The Fermi velocity of TiMoSi2 (Pmm2) as a function of biaxial strain in the (001) plane

For TiMoSi2 (Pmm2), the task is to locate the biaxial strain in the (001) plane that gives a Fermi velocity of 5.029 ×10⁵ m/s, with a tolerance of 0.020 ×10⁵ m/s. The runs are done with optB88-vdW in SIESTA. The atomic positions and cell shapes had already been relaxed with r2SCAN before the present calculations. Runs exist for -1.5, -0.75, 0, +0.75 and +1.5 % and for no other settings, so the question has to be answered on this grid.

Our first run is at 0 %. It gives 5.130 ×10⁵ m/s. That is too high, and a single run does not show which way to move, so a second run follows at +0.75 %. It gives 5.233 ×10⁵ m/s. Drawing a straight line through the last two results, we expect the target near -0.74 %. We run the closest available setting, -0.75 %, and obtain 5.040 ×10⁵ m/s. Since this lies within the tolerance, no further runs are needed. In total the search took three runs.